**Tuning the lattice parameter a of AlAuO2 (R-3m) through the pressure**

I ask at which pressure the lattice parameter a of AlAuO2 (R-3m) reaches 2.8299 Å, within 0.0010 Å, and answer this with PBE+D3 calculations in CP2K 2026.2. For this question I was limited to 0, 1.5, 3 and 6 GPa.

I begin at 0 GPa, where I find 2.8449 Å.

At this point my result was too high. It is known that pressure usually shortens the lattice parameters, so the next setting I chose was 3 GPa, and it yielded 2.8296 Å.

This is close enough to 2.8299 Å to meet the tolerance, and I stopped there.